Among 10 crystals of three elements, we look for a crystal whose effective electron mass equals 0.74 mₑ within 0.03 mₑ. Each candidate is calculated in turn with r2SCAN in GPAW 26.7.0. A relaxation with PBE provides the crystal structures used here.

We collect the band gap of the candidates, taken from earlier calculations, in the following table.

| candidate | structure | band gap (eV) |
|---|---|---|
| Si3SnO8 | C2 | 4.11 |
| ScInN2 | R-3m | 2.29 |
| Al3AsP2 | Pmm2 | 1.63 |
| CaSnF6 | R-3 | 6.29 |
| AlAgTe2 | I-42d | 1.54 |
| ScAl5N6 | R3 | 4.43 |
| In2CdS4 | spinel | 1.58 |
| LiPN2 | I-42d | 4.32 |
| AlAgO2 | R-3m | 1.78 |
| AlIn2N3 | P-3m1 | 1.38 |

Among crystals of three elements, a larger band gap mostly goes with a larger effective electron mass in earlier results. We use this trend to choose the next candidate.

Starting with Al3AsP2, we find an effective electron mass of 0.31 mₑ. The value falls short of the target, and we choose Si3SnO8, whose band gap is larger at 4.11 eV. It gives 0.78 mₑ. Being above the target, this points to a crystal with a smaller band gap, and ScInN2, at 2.29 eV, yields 0.74 mₑ. The result identifies this crystal as the one sought.